Search over biaxial strain in the (0001) plane for a target minimum direct gap in KNbO3 (R3m)

This search fixes the biaxial strain in the (0001) plane for which KNbO3 (R3m) reaches a minimum direct gap of 4.437 eV, give or take 0.020 eV. Calculations: HSE06, PySCF 2.15.1. We take structures that were relaxed beforehand with r2SCAN, not with the method of these calculations. The setup allows runs at -2, -1, 0, +1 and +2 % and at no other settings.

The run at 0 % gives 4.546 eV. Above target, direction unknown. Second run at +1 %: 4.623 eV. Drawing a straight line through the last two points puts the target near -1.4 %. At -1 %, the nearest option, we obtain 4.434 eV. That is within the tolerance. The search takes three runs in total.